The task was to find, among 13 crystals that contain tellurium, one whose effective hole mass was 0.317 mₑ within 0.050 mₑ. Candidates were calculated one at a time with rVV10 in VASP.

Values of minimum direct gap for all candidates were already available from earlier calculations:

```
candidate         minimum direct gap (eV)
Ge4Sn4TeSe7 (Pm)                     0.69
Mo2Te2SeS (Cm)                       0.77
Sc2TeSe2 (R-3m)                      1.35
MoTeS (Cm)                           1.13
YGe2SbTe5 (P3m1)                     0.55
Ge4SnTe4S (R3m)                      0.75
WMo3Te8 (Pmm2)                       0.82
TeH3C4 (P2_1/c)                      1.75
Ge4PbTe4S (R3m)                      0.86
GeBiSbTe4 (R-3m)                     0.38
TeH27C17 (P-1)                       1.95
Sc4GeTe7 (P-3m1)                     1.03
GeBi2Te4 (R-3m)                      0.49
```

The choice was guided by earlier results for crystals that contain tellurium: a larger minimum direct gap mostly went with a larger effective hole mass. The first candidate was Sc4GeTe7, with an effective hole mass of 0.446 mₑ. Too high: the next choice was Ge4PbTe4S, whose minimum direct gap was smaller at 0.86 eV. The result was 0.344 mₑ. This was the crystal the search had been looking for, found after two runs.